To find a crystal among 9 crystals that contain tantalum whose formation energy is −2.650 eV/atom, within 0.100 eV/atom, we run PBE calculations in SIESTA for one candidate at a time. Earlier calculations provide the mean nearest-neighbour distance of each candidate, and we list these values here.

| candidate | structure | mean nearest-neighbour distance (Å) |
|---|---|---|
| Ta3VSe10 | Cm | 2.4156 |
| Ta2NbVO10 | Pm | 1.8261 |
| TaAu7 | Im-3m | 2.8520 |
| TaNb3N4 | P-6m2 | 2.2164 |
| Hf2TiTaSi4 | Pmmm | 2.6376 |
| TaNbV2O8 | C222 | 1.9901 |
| TaMo2 | CdI2 type | 2.7637 |
| LuTaO4 | P2/c | 1.9823 |
| TaAlCoRu | P4mm | 2.6185 |

In earlier results for crystals that contain tantalum, the mean nearest-neighbour distance and the formation energy mostly rise together, those with a larger mean nearest-neighbour distance having a higher formation energy. We follow this trend in choosing.

We begin with LuTaO4, which gives −3.390 eV/atom.

Since the result is too low, we move to TaNb3N4, whose mean nearest-neighbour distance of 2.2164 Å is larger. Its result is −1.319 eV/atom.

From a linear estimate based on the last two candidates, a mean nearest-neighbour distance of about 2.0659 Å should meet the target. The nearest remaining crystal is TaNbV2O8, with 1.9901 Å, and its result is −2.582 eV/atom.

This is the crystal that was sought, so the search ends here.